Among 9 films with (110) faces, we look for one whose surface energy lies within 0.06 J/m² of 1.16 J/m². The calculations use UPET at the PET-OMat-S level, one candidate at a time.

The mean nearest-neighbour distance of each candidate is known from earlier calculations and is listed below.

```
candidate     crystal structure    film  mean nearest-neighbour distance (Å)
AgPb(110)             CsCl type  12.9 Å                                3.084
ScN(110)              rock salt   6.3 Å                                2.076
HfNiSi(110)        half-Heusler   8.1 Å                                2.410
CoNi2Cu(110)               P4mm   3.5 Å                                2.384
Al2CoAg(110)             P4/mmm   8.1 Å                                2.519
MnNi2Si(110)            Heusler   8.1 Å                                2.415
NiRuGe2(110)             P4/mmm   6.4 Å                                2.532
CoNiSi4(110)               C2/m  10.8 Å                                2.291
CoNiPt(110)                I4mm   7.4 Å                                2.450
```

The search draws on a trend seen in earlier results for films with (110) faces, where a larger mean nearest-neighbour distance mostly comes with a lower surface energy.

We begin with CoNiSi4(110), which gives 1.67 J/m². The result lies above the target. We therefore move to a larger mean nearest-neighbour distance and try Al2CoAg(110) (2.519 Å), which gives 1.33 J/m². The last two results, joined by a straight line, indicate a mean nearest-neighbour distance of around 2.633 Å. The closest candidate still available is NiRuGe2(110) (2.532 Å). Its result is 0.70 J/m². The search ends here without a match. On the basis of the results so far and the rule guiding the search, the wanted crystal should have a mean nearest-neighbour distance between 2.519 Å and 2.532 Å, but none of the candidates not yet calculated falls in that range. The closest result was that of Al2CoAg(110), at 1.33 J/m².